At what share of Ni replaced by Pt does the maximum atomic spin moment of FeNi (R-3m) come to 2.70 μB, within 0.02 μB? Calculations with PBE in VASP will settle this. The calculations are limited to a fixed set of settings, namely 0, 33.3, 66.7 and 100 %, and no values in between are available.

At 66.7 %, the starting point, the result is 2.82 μB. The result lies above the target, and one run alone does not tell us the direction. At 100 % we get 2.90 μB.

Since the change went the wrong way, the next run goes to the other side, at 0 %, and yields 2.55 μB. Treating the last two runs as lying on a straight line, the target falls at about 43 %. At 33.3 %, the nearest available setting, we find 2.69 μB. That meets the tolerance, and we can stop after four runs.

For reference, all of these runs are collected here in the order they were carried out.

```
share replaced (%)  max. spin moment of an atom (μB)
66.7                                            2.82
100                                             2.90
0                                               2.55
33.3                                            2.69
```